# Which of the crystals that contain sodium meets a minimum direct gap target

Of 15 crystals that contain sodium, which reaches a minimum direct gap of 6.14 eV (tolerance 0.20 eV)? Each candidate is calculated in turn with PBEsol in GPAW 26.7.0. Earlier calculations give the following mean nearest-neighbour distance for the candidates.

| candidate | structure | mean nearest-neighbour distance (Å) |
|---|---|---|
| Na6Te2ClO8F | Fm-3m | 2.0682 |
| NaBH4 | Cmcm | 1.3975 |
| Na5Br2Cl3 | Immm | 2.8211 |
| Na2Ge2Br3Cl3 | P-4m2 | 2.8139 |
| NaGaTe2 | I-42d | 2.7358 |
| NaInBrCl | P4mm | 3.0550 |
| KNa2Sb | Heusler | 3.3228 |
| Na2Be2SbAs | P-6m2 | 2.5889 |
| NaBH4 | P4_2/nmc | 1.4234 |
| Na3LiS4 | P-6m2 | 2.4767 |
| NaY3TeSeS3 | P-6 | 2.6164 |
| NaAgBr2 | R-3m | 2.8793 |
| NaClF2 | R-3m | 1.9624 |
| Na2CdCl4 | Pbam | 2.6583 |
| NaYO2 | R-3m | 2.3326 |

Earlier results for crystals that contain sodium show that a larger mean nearest-neighbour distance mostly goes with a smaller minimum direct gap. This guides the choice of the next candidate. Run 1: Na6Te2ClO8F. Result 2.96 eV. Being below the target, this result points to a crystal with a smaller mean nearest-neighbour distance. NaBH4 (Cmcm), whose mean nearest-neighbour distance is 1.3975 Å, gives 6.38 eV. A linear estimate through the last two points gives a mean nearest-neighbour distance of about 1.4446 Å. Candidate NaBH4 (P4_2/nmc) (1.4234 Å) is nearest and gives 6.02 eV. That matches the target within tolerance. The search ends with this crystal.